**Screening films with (100) faces for a target ionisation energy**

We ask which of 12 films with (100) faces has an ionisation energy of 6.254 eV, within 0.040 eV, and calculate the ionisation energy one candidate at a time with r2SCAN in VASP 6.6.1.

Each candidate already has a calculated band gap, shown in the table.

```
candidate        crystal structure    film  band gap (eV)
Zn3Se2S(100)                Cmc2_1  11.7 Å           2.65
Zn3TeSeS(100)                 Imm2   8.1 Å           2.01
CdHg4S5(100)                  Imm2   6.2 Å           1.30
LaTi2TaO8(100)               I-4m2  10.6 Å           3.13
Ag3PS4(100)                 Pmn2_1   7.5 Å           2.43
InTlS2(100)                 I4/mcm   3.9 Å           1.80
Zn5SeS4(100)                  Imm2   7.7 Å           2.89
CdAg2SiTe4(100)              I-42m   6.3 Å           1.77
TiSiO4(100)                   C2/m   4.4 Å           1.93
RbO(100)                      Immm   8.3 Å           1.45
Cd2SeS(100)                 Pmn2_1   6.4 Å           2.01
AlGaInN3(100)                 P2_1   9.8 Å           1.71
```

Earlier results for films with (100) faces show that those with a larger band gap mostly have a higher ionisation energy. This guides the choice of candidates.

Our first calculation, on Cd2SeS(100), returns 5.995 eV.

Since the value lies below the target, we choose a larger band gap and calculate Ag3PS4(100) (2.43 eV), which gives 5.884 eV.

Ag3PS4(100) breaks the rule of thumb, since its result moves away from the target. Other factors besides the band gap matter, so the search continues. Since the value lies below the target, we choose a larger band gap and calculate Zn3Se2S(100) (2.65 eV), which gives 6.180 eV.

From a linear estimate, the target lies at a band gap of about 2.71 eV. Among the candidates left, Zn5SeS4(100) is closest with 2.89 eV, giving 6.248 eV.

This crystal is the one the search looks for, so it ends here.